Using VASP with PBE, we search for the strain along [0001] under uniaxial stress at which Cs2Ba3Sr3 (R3m) has a transverse strain of -0.20 %, to within 0.02 %. Runs can be done at -2, -1, +1 and +2 %, but not at any setting in between or beyond.

A first calculation at +1 % yields -0.09 %. The current result is too high. Given that a crystal that is stretched in one direction usually shrinks across it, the setting +2 % is the sensible next step, and it yields -0.20 %. That falls close enough to -0.20 %, and the search is done.